Which of the 14 films with (010) faces has an ionisation energy within 0.10 eV of 7.35 eV? I calculated the candidates in turn with HSE06@PBE, using GPAW. The geometries used here come from an earlier relaxation with PBEsol.

Earlier calculations provide the band gap for every candidate, as shown in the following table.

| candidate | crystal structure | film | band gap (eV) |
|---|---|---|---|
| Si3GeBr(010) | – | 13 Å, H-capped, Br at the surface | 1.067 |
| AlGaInP3(010) | Cm | 3.9 Å | 2.717 |
| CaPbF4(010) | P2_1/m | 7.5 Å | 6.111 |
| Bi2Se3(010) | Pnma | 8.2 Å | 1.812 |
| Ga2AsP(010) | Cm | 5.9 Å | 1.571 |
| TaNO(010) | P2_1/c | 5.0 Å | 1.715 |
| Al2GaAsP2(010) | Imm2 | 5.9 Å | 0.864 |
| MgZn3O4(010) | Cm | 8.1 Å | 3.483 |
| RbK5Cl6(010) | C2/m | 6.7 Å | 5.359 |
| MgCd2HgSe4(010) | Cm | 6.4 Å | 2.309 |
| AgBi2S3Cl(010) | P2_1/m | 4.0 Å | 2.494 |
| AlHO2(010) | Pnma | 5.7 Å | 6.199 |
| Cd2SnO4(010) | – | 10 Å, Cd at the surface | 2.020 |
| SrSiN2(010) | P2_1/c | 10.9 Å | 3.188 |

The choice of the next candidate is guided by earlier results for films with (010) faces, in which a larger band gap mostly coincided with a higher ionisation energy.

The calculation for Ga2AsP(010), the first candidate, gives 5.87 eV.

Too low, so MgZn3O4(010) was next, as its band gap of 3.483 eV is larger. The result was 7.33 eV.

This is the crystal in question, and the search ends after two runs.